## Finding a crystal with a set band gap among crystals that contain aluminium

Among 12 crystals that contain aluminium, one with a band gap of 1.1 eV is sought. The tolerance is 0.1 eV. Candidates are calculated one after another with PBE+D3(BJ) in GPAW. Atomic positions and cells were relaxed beforehand with PBE. The table below lists the known mean atomic mass of each candidate.

```
candidate	structure	mean atomic mass (u)
AlGaInAs3	P3m1	72.7
Al3InAs2N2	P3m1	46.7
GaAlAs2	Ima2	61.6
AlInO3	R3	38.0
AlGa4In3As8	Pm	78.1
LaLuAl2O6	R3	46.4
Al3InSb4	Pmm2	85.4
AlGaIn2As2N2	Pmm2	63.0
AlGa2As2P	I-4m2	57.9
AlGa5Sb5P	Cm	84.6
AlGa5As3P3	Pm	57.8
AlGa3AsP3	Cm	50.5
```

For crystals that contain aluminium, earlier results link mean atomic mass and band gap. A higher value of one mostly comes with a lower value of the other. The choice of candidates follows this. Candidate 1 is AlGa3AsP3, with a band gap of 1.3 eV. The result is too high. So the search turns to a higher mean atomic mass. The choice is AlGa5As3P3, at 57.8 u. Its result is 1.0 eV. This value is close enough to the target. No further crystal is checked.